Screening of crystals that contain phosphorus for a target minimum direct gap

The aim was to identify, among 11 crystals that contain phosphorus, a crystal whose minimum direct gap equals 4.415 eV to within 0.060 eV. Calculations at the PBEsol level were run with Quantum ESPRESSO 7.5 for one candidate at a time. For each candidate, the formation energy was determined in earlier calculations. These values are listed in the following table.

| candidate | structure | formation energy (eV/atom) |
|---|---|---|
| AlGa4As4P | R3m | −0.35 |
| B3PN2 | Imm2 | −0.63 |
| Al4As3P | Cm | −0.46 |
| B4PN3 | Pm | −0.68 |
| GaIn2P3 | P3m1 | −0.24 |
| AlIn2B2P5 | Cm | −0.15 |
| Ga8As5P3 | Amm2 | −0.34 |
| Li6AsPO8 | P23 | −2.10 |
| In3AsP2 | Cc | −0.20 |
| Ga4AsP3 | R3m | −0.38 |
| Ga4InAs2P3 | Cm | −0.32 |

Among crystals that contain phosphorus, a higher formation energy has mostly been found together with a smaller minimum direct gap in earlier results. The choice of the next candidate is guided by this. Ga8As5P3 was calculated first, yielding a minimum direct gap of 0.879 eV. Since the last result was too low, a candidate with a lower formation energy was taken. For Li6AsPO8 (−2.10 eV/atom), 4.421 eV was obtained. The target of 4.415 eV is thus met within the tolerance, and the search is concluded after two runs.